For HfTi3Si2Ge2 (Pm), the pressure is sought at which the lattice parameter a comes to 5.113 Å, with a tolerance of 0.003 Å. Each run uses MACE-MPA-0 as implemented in MACE. The available runs are restricted to the settings 0, 1.5, 3, 4.5 and 6 GPa.

Starting at 3 GPa, the calculation returns 5.099 Å. It is known that pressure usually shortens the lattice parameters. With the present value too low, the appropriate next setting is 1.5 GPa, and it gives 5.114 Å. With this result the target of 5.113 Å is met within the tolerance, and the search ends. The setting for exactly 5.113 Å, interpolated between the runs, is about 1.60 GPa.